Selecting from titanium-doped crystals that contain sulfur by substitution energy

The task is to find, among 11 titanium-doped crystals that contain sulfur, the one with a substitution energy of 0.820 eV within 0.100 eV. Calculations with PBEsol in VASP 6.6.1 treat the candidates one by one.

The following table gives the distance to the site's neighbours of each candidate from earlier calculations.

| candidate | crystal structure | defect | mean distance to neighbours (Å) |
|---|---|---|---|
| AgGaS2 | I-42d | Ti-doped, cell of 32 atoms | 2.322 |
| Y2MgS4 | spinel | Ti-doped, cell of 28 atoms | 2.513 |
| AlAgS2 | I-42d | Ti-doped, cell of 32 atoms | 2.332 |
| ScCuTeS | Pmm2 | Ti-doped, cell of 32 atoms | 2.332 |
| Zr2CS | P6_3/mmc | Ti-doped, cell of 32 atoms | 2.205 |
| MgSc2S4 | spinel | Ti-doped, cell of 28 atoms | 2.474 |
| ZrHfSi2S2 | P4mm | Ti-doped, cell of 24 atoms | 2.664 |
| LuVS4 | I4_1/amd | Ti-doped, cell of 36 atoms | 2.209 |
| HfSiS | P4/nmm | Ti-doped, −1% biaxial strain in the (001) plane, cell of 24 atoms | 2.652 |
| VCu3S4 | I-42m | Ti-doped, cell of 32 atoms | 2.274 |
| ZrSiS | P4/nmm | Ti-doped, −2.4% biaxial strain in the (001) plane, cell of 24 atoms | 2.656 |

The search relies on a trend from earlier results for titanium-doped crystals that contain sulfur: where the distance to the site's neighbours is larger, the substitution energy is mostly higher as well.

1. Ti-doped HfSiS comes first and gives 0.540 eV.
2. The value is too low, so Ti-doped ZrHfSi2S2, with a larger distance to the site's neighbours of 2.664 Å, comes next and gives 0.871 eV.

The crystal therefore fits the target, which ends the search.